## Search for a specified effective electron mass among crystals that contain arsenic

Calculations with PBE+D3(BJ) in Quantum ESPRESSO are used to search 12 crystals that contain arsenic for an effective electron mass of 0.22 mₑ, within 0.02 mₑ. One candidate is calculated at a time.

The following table summarises the band gap of the candidates, taken from earlier calculations.

| candidate | band gap (eV) |
|---|---|
| As2S3 (P-1) | 1.5 |
| Al2SbAs (R3m) | 0.5 |
| LuTlAsCl (R3m) | 1.8 |
| Al2B2AsN3 (Pmm2) | 0.8 |
| SrCdAsI (Pmm2) | 0.9 |
| Li2Be2SbAs (P-6m2) | 0.9 |
| Al2SbAs (P-4m2) | 0.7 |
| AgAsNF (R3m) | 0.8 |
| Al2BAsN4 (Cm) | 0.7 |
| SiGeAs2Cl2 (C2) | 0.9 |
| AlB5As3N3 (C2) | 0.9 |
| LiAsO2 (P4mm) | 1.2 |

Earlier results for crystals that contain arsenic show that those with a larger band gap mostly have a larger effective electron mass. This guides the choice of the next candidate. The search begins with Al2SbAs (R3m). Its effective electron mass is calculated as 0.11 mₑ. With the result too low, a candidate with a larger band gap is selected, namely Al2SbAs (P-4m2) at 0.7 eV. It yields 0.14 mₑ. A linear estimate from the last two results places the target near a band gap of 1.2 eV. The closest remaining candidate is LiAsO2, at 1.2 eV. Its result is 0.44 mₑ. With the result too high, a candidate with a smaller band gap is selected, namely SrCdAsI at 0.9 eV. It yields 0.21 mₑ. The crystal sought has thus been found after four runs.